The question is which biaxial strain in the plane normal to [111] gives KTaO3 (cubic perovskite) a minimum direct gap of 2.69 eV, allowing a deviation of 0.01 eV. I answer it with the unnamed code, at the PBEsol level. I can only run calculations at the following settings: -2, -1.5, -1 and 0 %.

I start at -2 % and obtain 2.67 eV. The first run used a setting at one end of the available range, and its result was too low. Only the settings on one side of it are left, so I run -1.5 % next. It gives 2.69 eV. This is within the tolerance, so I stop here.